The task is to find, among 9 crystals that contain indium, one with a band gap of 0.879 eV to within 0.100 eV. Candidates are calculated one by one with HSE06@PBE in GPAW 26.7.0. Before these calculations, the structures were relaxed with PBEsol. The following table gives the known mean atomic mass of every candidate.

| candidate | mean atomic mass (u) |
|---|---|
| ZnIn2Se4 (Aem2) | 87 |
| Al2In2SbP3 (Amm2) | 62 |
| LuAl2InO6 (R3) | 44 |
| AlGa2In2As3P2 (Cm) | 68 |
| Ga3InN4 (Cm) | 48 |
| Ca3In2As4 (Pnnm) | 72 |
| MgGaInO4 (R3m) | 39 |
| K2NaInF6 (Fm-3m) | 33 |
| AlInB4N6 (Cm) | 22 |

In earlier results for crystals that contain indium, those with a higher mean atomic mass have mostly shown a smaller band gap. The search makes use of this.

For MgGaInO4, the first candidate, the band gap comes out at 3.609 eV.

The result exceeds the target. The next candidate is therefore Al2In2SbP3, whose mean atomic mass is higher at 62 u, and it yields 1.236 eV.

Linear estimation from the last two results points to a mean atomic mass near 65 u. AlGa2In2As3P2, whose mean atomic mass is 68 u, is the closest left, and it gives 1.366 eV.

AlGa2In2As3P2 does not follow the expected tendency: its result moves away from the target, so factors other than the mean atomic mass play a part. With the result above the target, Ca3In2As4 follows, having a mean atomic mass of 72 u, which is higher. Its result is 0.825 eV.

That result is within the tolerance, and this crystal is therefore the one sought.